### Screening films with (110) faces that contain oxygen by minimum direct gap

For 11 films with (110) faces that contain oxygen, PBEsol calculations in Quantum ESPRESSO 7.5 determine the minimum direct gap one crystal at a time until one matches 5.228 eV within 0.100 eV. Earlier calculations supply these values of the mean nearest-neighbour distance for the candidates:

```
candidate      crystal structure    film  mean nearest-neighbour distance (Å)
ZrTiO4(110)                 C2/m   3.6 Å                                 1.88
SiO2(110)                 C222_1   8.7 Å                                 1.62
Li2SiO3(110)              Cmc2_1   9.3 Å                                 1.70
AlPO4(110)                C222_1   5.1 Å                                 1.58
KTi2AlO6(110)               Amm2   4.3 Å                                 1.83
Si2N2O(110)               Cmc2_1  18.8 Å                                 1.66
SnO2(110)                 rutile  13.5 Å                                 2.03
ZnBeO2(110)                I-42d   6.0 Å                                 1.66
ZrHfO4(110)               I4_1/a   5.4 Å                                 2.06
Mg2P2O7(110)                C2/m  15.0 Å                                 1.63
Ba2YTaO6(110)              Fm-3m   8.9 Å                                 2.14
```

In earlier results, films with (110) faces that contain oxygen whose mean nearest-neighbour distance is larger mostly show a minimum direct gap that is smaller. The choice of candidates relies on this.

First, we calculate Li2SiO3(110) and obtain 4.388 eV. The result falls short of the target. We pick AlPO4(110), with a smaller mean nearest-neighbour distance of 1.58 Å, and obtain 5.751 eV. A linear estimate from the last two results places the target near a mean nearest-neighbour distance of 1.63 Å. The closest remaining candidate is Mg2P2O7(110), at 1.63 Å, which yields 5.070 eV. The last two results, joined by a straight line, point to a mean nearest-neighbour distance of about 1.62 Å. Of the candidates left, SiO2(110) lies closest with 1.62 Å. It gives 5.233 eV. This crystal reaches the target of 5.228 eV within the tolerance, and the search stops.